# Selection among crystals that contain potassium by minimum direct gap

Calculations with GLLB-SC in GPAW 26.7.0, performed for one candidate at a time, were used to find which of 10 crystals that contain potassium has a minimum direct gap of 4.457 eV, within 0.200 eV. Each structure had been relaxed with r2SCAN before the present calculations. For every candidate, the mean atomic mass is available beforehand, as listed below.

| candidate | mean atomic mass (u) |
|---|---|
| K3BrO (Pm-3m) | 42.6 |
| K2SnBr6 (Fm-3m) | 75.1 |
| KMgBi (P4/nmm) | 90.8 |
| KClO3 (R3m) | 24.5 |
| K6ZnSe4 (P6_3mc) | 56.0 |
| KSn2Br5 (I4/mcm) | 84.5 |
| CsKSnH6O6 (R3) | 26.2 |
| K3Bi (Fm-3m) | 81.6 |
| K2TeBr6 (Fm-3m) | 76.1 |
| KPbBr3 (cubic perovskite) | 97.2 |

Guided by earlier results for crystals that contain potassium, candidates were chosen on the basis that a higher mean atomic mass mostly goes with a smaller minimum direct gap among them.

We began with K3Bi, whose minimum direct gap comes out as 1.856 eV.

Next, K3BrO was chosen for its lower mean atomic mass of 42.6 u, since the previous value was too low. It yields 4.386 eV.

The search among crystals stopped here, with the sought crystal identified after two runs.